Among 10 crystals that contain oxygen, a crystal with a volume per atom of 19.107 Å³ ± 0.400 Å³ is sought. Candidates are calculated one after another using UPET at the PET-OMAD-S level. The mean atomic mass is known for all candidates, as shown in the table.

\begin{tabular}{lr}
\hline
candidate & mean atomic mass (u) \\
\hline
CaZrO3 (cubic perovskite) & 35.86 \\
Mg2Zn3O5 (R-3m) & 32.47 \\
BaAlBO3F2 (P-62c) & 32.64 \\
SiO2 (rutile) & 20.03 \\
La2O3 (R-3) & 65.16 \\
CuScO2 (P6\_3/mmc) & 35.12 \\
PbAs2O6 (P-31m) & 50.34 \\
LaCuSO (P4/nmm) & 62.63 \\
Sr4As2O (I4/mmm) & 73.76 \\
MgSb2O6 (C2/m) & 40.42 \\
\hline
\end{tabular}

In earlier results for crystals that contain oxygen, the mean atomic mass and the volume per atom mostly rise together: a higher mean atomic mass goes with a larger volume per atom. This trend is used in selecting the next candidate.

Starting with CaZrO3, a value of 13.736 Å³ was obtained. As the last result is too low, PbAs2O6, with a higher mean atomic mass (50.34 u), was calculated next and gave 12.964 Å³. The value obtained for PbAs2O6 runs counter to the rule of thumb, indicating that the mean atomic mass is not all that matters. The search is therefore continued. Being below the target, the result points to a higher mean atomic mass. For Sr4As2O (mean atomic mass 73.76 u), the calculation gave 26.698 Å³. A straight line through the last two results put the target at a mean atomic mass of about 60.82 u. Of the remaining candidates, LaCuSO came nearest (62.63 u) and gave 16.322 Å³. A linear estimate from the last two points places the target near a mean atomic mass of 65.62 u. The closest remaining candidate is La2O3, at 65.16 u, which yielded 18.893 Å³. This is within the tolerance of the target, so this crystal is the one sought, and the search was ended after five runs.